Among 13 crystals that contain oxygen, I'm looking for one whose transverse speed of sound comes to 2.002 km/s, within 0.100 km/s. Method: PBEsol in VASP 6.6.1, one candidate per run. The mean atomic mass is already known for each candidate:

| candidate | structure | mean atomic mass (u) |
|---|---|---|
| Ba2WTeO8 | I-4 | 60 |
| CeSnO4 | R-3m | 54 |
| MgTiZnSnO6 | R3 | 35 |
| Ca2NbAlO6 | Fm-3m | 30 |
| ReWO6 | P4/mmm | 58 |
| Mg2Ga3InO8 | R-3m | 36 |
| AlGa2InO6 | P-3m1 | 38 |
| Ca12SiSn3O4 | Im-3m | 46 |
| CaCO3 | R-3c | 20 |
| ZnSiO3 | Pnma | 28 |
| Li2PtO2 | Immm | 48 |
| Bi4TeSeO4 | Cmmm | 111 |
| RbSrCO3F | P-6m2 | 36 |

Guide for the choice: in earlier results for crystals that contain oxygen, those with a higher mean atomic mass mostly have a lower transverse speed of sound.

1. The first run is for Ca2NbAlO6: 4.967 km/s.
2. Too high. Going to a higher mean atomic mass, I picked Bi4TeSeO4 (111 u), which gives 1.969 km/s.

This result fits, so this crystal is the answer and the search ends.